A screen of crystals that contain sulfur by maximum zone-centre phonon frequency without LO shift

The candidates are 13 crystals that contain sulfur, and the target is a maximum zone-centre phonon frequency without LO shift of 471.74 cm⁻¹, within 9.00 cm⁻¹. Calculations with AM05 in SIESTA treat them one at a time.

The search can draw on the mean atomic mass, which is known for every candidate:

```
candidate    structure  mean atomic mass (u)
Hg3SeS2           Imm2                 124.1
Li2CS3        P6_3/mcm                  20.3
LaCuSO          P4/nmm                  62.6
SrCuBiS3          Cmcm                  76.1
Ta2SbPS2            Cm                  96.5
Na2AlGaS4          I-4                  33.9
GeSn2S3          P-3m1                  67.7
LaAgSO          P4/nmm                  73.7
Al5AuS8          F-43m                  42.0
Hg4Se3S           P3m1                 133.9
HgS        zinc blende                 116.3
CdCuS2            P3m1                  60.0
Zn6Se5S           P3m1                  68.3
```

Within crystals that contain sulfur, those with a higher mean atomic mass have mostly shown a lower maximum zone-centre phonon frequency without LO shift in earlier results, and the selection follows this rule.

For Li2CS3, the first candidate, the result is 901.53 cm⁻¹.

With the result above the target, the search moves to a higher mean atomic mass and takes Ta2SbPS2 (96.5 u), which gives 393.11 cm⁻¹.

Joining the last two points by a straight line gives about 84.7 u as the mean atomic mass for the target. Among those left, SrCuBiS3 at 76.1 u is nearest, with a result of 274.76 cm⁻¹.

The step to SrCuBiS3 led away from the target, against the rule of thumb, so the mean atomic mass cannot be the whole story. The search carries on. The next candidate, Al5AuS8, has a lower mean atomic mass of 42.0 u, chosen because the last result was too low. Its result is 474.95 cm⁻¹.

This is the crystal sought, and the search ends.